Calculations with PBEsol in Quantum ESPRESSO 7.5 were made to find at which thickness of a film with (111) faces the surface energy of Ru (fcc) would come to 2.791 J/m², with a tolerance of 0.008 J/m². Calculations could be performed at 6.5, 10.9, 15.2 and 19.6 Å, and at these settings alone.

The search began at 19.6 Å, where the value came out at 2.839 J/m².

The first run used the extreme setting at one end of the available range, and its value was already too high. Only settings on one side of it could therefore bring the value down, and the next run used 10.9 Å, which gave 2.793 J/m².

It fell within the tolerance, so the search stopped at this point.